Which of 9 crystals of space group P-6m2 has a density of states near the Fermi level of 0.561 states/eV per atom, within 0.020 states/eV per atom? We calculate the density of states near the Fermi level one candidate at a time with optB86b-vdW in VASP.

We already have the mean nearest-neighbour distance for all candidates from earlier calculations. Here they are:

| candidate | mean nearest-neighbour distance (Å) |
|---|---|
| NbFeSe2S2 | 2.4404 |
| Ta2W3C5 | 2.2100 |
| In2Ni3Ag | 2.5913 |
| HgSiN2 | 1.9857 |
| NbTeS | 2.6495 |
| CuSiN2 | 1.7844 |
| NbWTe4 | 2.7706 |
| V2W3C5 | 2.1566 |
| ZrHfN2 | 2.2694 |

Past results for crystals of space group P-6m2 point the way: a larger mean nearest-neighbour distance has mostly come with a higher density of states near the Fermi level, and the choice follows from that. The first candidate is ZrHfN2, and its density of states near the Fermi level comes out as 0.267 states/eV per atom. Below the target. In2Ni3Ag has a larger mean nearest-neighbour distance, 2.5913 Å, and gives 0.572 states/eV per atom. That fits the target of 0.561 states/eV per atom, so this crystal is the answer.